# Searching crystals that contain strontium for a target elastic constant C44

Which of 12 crystals that contain strontium has an elastic constant C44 of 19 GPa, within 4 GPa? To find out, we calculate the elastic constant C44 with PBEsol in VASP for one candidate after another.

For each candidate, the volume per atom from earlier calculations is as follows.

```
candidate                  volume per atom (Å³)
SrCrO2 (P4/mmm)                           13.25
SrLi2Ga2 (I4/mmm)                         21.35
BaSr2Hf3O9 (P4/mmm)                       13.94
SrSn2 (P6/mmm)                            31.85
BaSrHf2O6 (I-42m)                         13.91
BaSrHgAs2 (P3m1)                          29.97
SrNi2Ge2 (I4/mmm)                         17.35
SrCo2 (cubic Laves)                       16.36
CsSrF3 (cubic perovskite)                 21.36
Sr2TaGaO6 (Fm-3m)                         12.27
Sr2HfGeO6 (Fm-3m)                         12.23
SrCo2Si2 (I4/mmm)                         15.93
```

In earlier results for crystals that contain strontium, the elastic constant C44 was mostly lower when the volume per atom was larger. The next candidate is chosen with this in mind.

We start with Sr2HfGeO6. Its elastic constant C44 is 106 GPa. Since the result exceeds the target, the next choice is BaSrHgAs2, whose volume per atom of 29.97 Å³ is larger. It yields 24 GPa. A straight line through the last two results puts the target at a volume per atom of about 31.05 Å³. Of the remaining candidates, SrSn2 comes nearest (31.85 Å³), and it gives 17 GPa. The search therefore ends with this crystal.